The goal is the pressure at which ScBO3 (R-3c) has a c-axis lattice thermal conductivity at 300 K of 15.11 W/(m K), to within 0.05 W/(m K). Each run uses PBEsol in VASP. The available settings are 0, 1.5, 3 and 4.5 GPa. No others can be computed.

The first setting tried is 0 GPa. It yields 14.08 W/(m K). The value from the first run is too low. That run used an extreme setting, so every remaining setting lies on one side. We try 1.5 GPa next and get 14.60 W/(m K). The linear estimate from the last two runs is about 3.0 GPa. We take 3 GPa, the nearest available, and obtain 14.99 W/(m K). The value is still short of the target, though moving the right way. The next run, at 4.5 GPa, gives 15.13 W/(m K). Close enough to the target of 15.11 W/(m K). The search ends after four runs.